### Locating the pressure at which Sc2AlGaO6 (P-6m2) reaches a set band gap

The question for Sc2AlGaO6 (P-6m2) is which pressure gives a band gap of 6.523 eV within 0.030 eV. Runs with GLLB-SC in GPAW 26.7.0 settle it. Before these calculations, all structures were relaxed with a different method, LDA. The available runs cover 0, 4, 8, 12 and 16 GPa and no other settings.

The search begins at 0 GPa, which gives 5.995 eV. Run one was made at the edge of the available settings. Its value was too low, which leaves settings on one side only. Setting 8 GPa comes next and gives 6.326 eV.

A linear estimate from the last two runs puts the target near 12.8 GPa. We run at 12 GPa, the closest available setting, and obtain 6.470 eV. The last step went the right way but not far enough, so we continue to 16 GPa. It gives 6.602 eV. No setting meets the tolerance. The target of 6.523 eV lies between the results for 12 GPa and 16 GPa, which are neighbouring settings, but neither is close enough. The nearer one is 12 GPa, with 6.470 eV. A straight line between the two results reaches the target at about 13.6 GPa.

The table below lists all runs described above, in the order in which they were made.

```
pressure (GPa)  band gap (eV)
0                       5.995
8                       6.326
12                      6.470
16                      6.602
```